Which of 9 films with (100) faces that contain sulfur has a surface energy of 0.561 J/m², to within 0.009 J/m²? Calculations with PET-OMat-S+D3(BJ) in UPET, one candidate at a time, answer this.

From previous calculations, the mean nearest-neighbour distance of each candidate is as follows.

```
candidate       crystal structure    film  mean nearest-neighbour distance (Å)
AgAuS(100)                   Cmcm   8.9 Å                               2.4278
MgCd4TeS4(100)              I-4m2   4.3 Å                               2.4795
Ag2S(100)                    Cmcm   9.3 Å                               2.4532
ZnCd2SeS2(100)               Imm2   4.1 Å                               2.3662
CdHgS2(100)                Pca2_1   3.6 Å                               2.4714
Zn2SeS(100)                Pmn2_1   5.8 Å                               2.3213
ZnHg2TeS2(100)               Imm2   8.6 Å                               2.4217
RuS2(100)                    Pnnm  11.3 Å                               2.2229
ZnCd2S3(100)                   C2  18.0 Å                               2.3878
```

The choice is guided by earlier results for films with (100) faces that contain sulfur, in which candidates with a larger mean nearest-neighbour distance mostly have a lower surface energy. The search begins with ZnHg2TeS2(100), giving 0.357 J/m². Since the value is too low, a crystal with a smaller mean nearest-neighbour distance comes next. That is ZnCd2SeS2(100), at 2.3662 Å, and it yields 0.464 J/m². The linear estimate from the last two results is a mean nearest-neighbour distance of about 2.3159 Å. The closest remaining candidate is Zn2SeS(100), at 2.3213 Å, which gives 0.567 J/m². The result meets the target of 0.561 J/m², so this is the crystal we wanted.